Aim: a crystal among 12 crystals that contain copper with a mean nearest-neighbour distance of 2.6072 Å, within 0.0300 Å. Method: PBEsol in VASP 6.6.1, one candidate at a time.

Known beforehand is the mean atomic mass of each candidate, as listed here:

```
candidate           mean atomic mass (u)
ZnCu2O4 (spinel)                      37
Cu3AgPt2 (P3m1)                      115
In2CuGeO6 (P-6m2)                     46
Y3Cu2 (P6_3/m)                        79
Al3Cu2Rh (P4/mmm)                     52
Zn3CuSbO6 (R-3c)                      43
CuRu (WC type)                        82
Cs2CuBiCl6 (Fm-3m)                    75
CuCl (P4/nmm)                         49
ZnCuAg (Imma)                         79
Al2Cu (I4_1/amd)                      39
Cu4SiSnO8 (I-4)                       38
```

In earlier results for crystals that contain copper, the ones with a higher mean atomic mass have mostly shown a larger mean nearest-neighbour distance. This guides which candidate I try next.

I start with ZnCu2O4. Its mean nearest-neighbour distance comes out as 1.9612 Å.

The last value is too low. I continue with CuRu, whose mean atomic mass of 82 u is higher, and get 2.6070 Å.

The result is close enough to 2.6072 Å, so this crystal is my answer.